Which of 10 crystals that contain gallium has a minimum direct gap of 1.9 eV, within 0.1 eV? The minimum direct gap is calculated with PBEsol+D3 in GPAW, one candidate at a time. The geometries were taken from an earlier relaxation with r2SCAN.

The following table lists the mean atomic mass of each candidate, which is already available.

| candidate | structure | mean atomic mass (u) |
|---|---|---|
| GaAgO2 | P3m1 | 52.40 |
| GaAgSe2 | I-42d | 83.88 |
| GaN | wurtzite | 41.87 |
| Al2GaAs3 | P3m1 | 58.08 |
| SrGa2Se4 | Cccm | 77.56 |
| Al2GaN3 | P-3m1 | 27.62 |
| AgGaS2 | P3m1 | 60.43 |
| Be2GaCuS4 | I-42m | 34.94 |
| Ga2O3 | R-3c | 37.49 |
| Al2GaInO6 | R3 | 33.45 |

Among crystals that contain gallium, a higher mean atomic mass has mostly gone with a smaller minimum direct gap in earlier results, and the search uses this as a guide.

A first calculation for Be2GaCuS4 gives 2.3 eV. This is too high, so a crystal with a higher mean atomic mass is next: GaN, with a mean atomic mass of 41.87 u. It gives 2.0 eV. The crystal matches the target value 1.9 eV within the tolerance, which ends the search.